To find which of 16 crystals of three elements has an effective electron mass of 0.230 mₑ within 0.030 mₑ, calculations with PBEsol in GPAW were carried out candidate by candidate.

The minimum direct gap of each candidate, as known from earlier calculations, is listed in the following table.

| candidate | structure | minimum direct gap (eV) |
|---|---|---|
| CdPbS2 | R-3m | 1.03 |
| Mg2SiO4 | I-42d | 4.72 |
| In3BiO6 | R3 | 2.27 |
| NaGaH4 | P4_2/nmc | 3.72 |
| Mg3SbP | P3m1 | 0.74 |
| CsInCl4 | P4_2/nmc | 3.74 |
| Y2GeO5 | C2/c | 4.16 |
| Bi2TeO6 | R-3 | 2.79 |
| Li3ICl2 | I4/mmm | 4.79 |
| In6AsP5 | Pm | 0.36 |
| Mg2PBr | R3m | 0.34 |
| SnSiO3 | cubic perovskite | 2.00 |
| KAgCl2 | P-3m1 | 2.60 |
| Cs3Rb5O4 | R3m | 0.58 |
| NaNbO3 | R3m | 3.44 |
| MgCO3 | R-3c | 5.61 |

In the search, use was made of the tendency, seen in earlier results for crystals of three elements, of a larger minimum direct gap to go mostly with a larger effective electron mass.

The first candidate is MgCO3, whose effective electron mass was calculated as 1.164 mₑ.

A crystal with a smaller minimum direct gap was needed after this high value, and In6AsP5, at 0.36 eV, was calculated, giving 0.032 mₑ.

A straight line through the last two results places the target at a minimum direct gap of about 1.28 eV. Of the remaining candidates, CdPbS2 comes nearest (1.03 eV), and it gave 0.227 mₑ.

This crystal was therefore identified as the one sought, after three runs.